# Finding the biaxial strain in the (001) plane at which Sr2TaAlO6 (P4/mmm) reaches a target minimum direct gap

For Sr2TaAlO6 (P4/mmm), where does the minimum direct gap hit 1.606 eV, to within 0.007 eV, as we vary the biaxial strain in the (001) plane? We find out with PBEsol in GPAW 26.7.0. Now, runs can be done at -2, -1, 0, +1 and +2 %, but not at any other setting.

The first run is at 0 %, and it comes out at 1.625 eV. We're too high, and we need a second point to see the trend, so we run at −2 %. The result is 1.698 eV. The last step moved us away from the target, so the next run is at +2 %, on the other side. It gives 1.551 eV. So the target lies between the results at 0 % and +2 %, and the next run goes at +1 %, in between. It gives 1.589 eV. What we end up with is a target, 1.606 eV, caught between 0 % and +1 %, two adjacent settings whose results both miss it by more than the tolerance. Of the two, +1 % comes closer, giving 1.589 eV, and a linear estimate between them places the target at about +0.5 %.